# Target mean nearest-neighbour distance for SrTi2PbO6 (Fm-3m) and the biaxial strain in the (001) plane that yields it

For SrTi2PbO6 (Fm-3m), the biaxial strain in the (001) plane is changed until the mean nearest-neighbour distance comes to 2.1474 Å, within 0.0010 Å. Method: MACE-MPA-0. Program: MACE. Runs are available only at -1, 0, +1 and +2 %.

The first run is at 0 %. It gives 2.1443 Å.

The value so far is too low. Since stretching a crystal usually moves its atoms apart, the next setting is +1 %. It gives 2.1470 Å. This meets the target of 2.1474 Å. No further runs.